Y2O3 (Ia-3): finding the biaxial strain in the (001) plane that gives a wanted volume per atom

This entry tracks a search for the biaxial strain in the (001) plane that brings the volume per atom of Y2O3 (Ia-3) to 14.692 Å³, within 0.010 Å³, using PET-OMat-S+D3(BJ) calculations in UPET. Calculations are available only at the following settings: -1.5, -1, -0.5 and 0 %.

The first run, at 0 %, gives 14.848 Å³. The value so far is too high. Since stretching a crystal usually gives it more volume, the next setting to try is -0.5 %, which gives 14.773 Å³.

A straight line through the last two runs reaches the target at about -1.04 %. The nearest available setting is -1 %, which gives 14.696 Å³. The search is finished: the result lies within the tolerance, reached in three runs.